This memo records a search for the biaxial strain in the (11-20) plane at which NaRhO2 (R-3m) reaches a band gap of 0.98 eV, give or take 0.01 eV. All runs use PBEsol in Quantum ESPRESSO 7.5. Only the following settings can be run: 0, +1, +2 and +3 %.

My first setting was +1 %, which gives 1.12 eV.

This is above the target, but one run alone does not show the trend. The second run, at 0 %, gives 1.19 eV.

From the last two runs, a linear estimate points to about +3.0 %, so I chose +3 % as the nearest available setting. It gives 0.98 eV.

The result is within tolerance of the target, so no further runs are needed. Total: three runs.

Below is a summary of each run mentioned so far, kept in the order they were made.

| strain (%) | band gap (eV) |
|---|---|
| 1 | 1.12 |
| 0 | 1.19 |
| 3 | 0.98 |